The target is a volume per atom of 9.456 Å³ ± 0.020 Å³ for VCoO4 (Cmmm). The biaxial strain in the (100) plane is varied, and each setting is evaluated with PBE in VASP. Runs can be carried out at -1, 0, +1 and +2 % and at no other settings.

The first run, at +2 %, gave 9.621 Å³. As the result is too high and stretching a crystal usually gives it more volume, the search was moved accordingly. With 0 %, 9.318 Å³ was obtained. Joining the last two results by a straight line puts the target at roughly +0.9 %. At +1 %, the nearest available setting, the result was 9.468 Å³. At +1 %, the result of 9.468 Å³ satisfies the target of 9.456 Å³. In total, three runs were needed.